## Formation energy screening across crystals that contain aluminium

Question: which of 10 crystals that contain aluminium has a formation energy of -3.32 eV/atom, within 0.10 eV/atom? Formation energy was calculated one candidate at a time with PBE in the unnamed code.

Candidates with their known mean atomic mass:

```
candidate     structure  mean atomic mass (u)
GaAlSb2             R3m                  85.1
AlIn4Sb3P2          R3m                  91.3
LuSc2AlO6            R3                  38.8
Al2GaTe2S2           Pm                  63.3
Nb2AlC         P6_3/mmc                  56.2
AlGaIn2AsP3        Pmm2                  61.8
AlGa3In2N6         C2/m                  45.8
AlGaSbAs     I2_12_12_1                  73.3
LuAlGa2O6            R3                  43.7
Al2B2Sb3As          R3m                  64.5
```

The choice is guided by earlier results for crystals that contain aluminium, where a higher mean atomic mass mostly came with a higher formation energy.

I started with Al2B2Sb3As. Result: 0.31 eV/atom.

Too high. Moving to a lower mean atomic mass, I ran LuSc2AlO6 (mean atomic mass 38.8 u) and got -3.31 eV/atom.

That is close enough to -3.32 eV/atom to be within the tolerance, so this crystal is the one sought.